Our goal is a uniaxial stress of 0.8 GPa for Bi5Sb3 (R3m), within 0.1 GPa, and the setting we can change is the strain along [11-20] under uniaxial stress. We find it by running PBE calculations in CP2K 2026.2. We cannot choose any setting we like here. The only ones we can run are -1.6, -0.8, +0.8 and +1.6 %.

The first run, at +0.8 %, gives 0.4 GPa. At this point the result is too low. Here a basic fact helps us: more stretching needs more tensile stress. Following it, we choose +1.6 % for the next run and obtain 0.8 GPa. That result lies within the tolerance, and we can stop here. The search took two runs.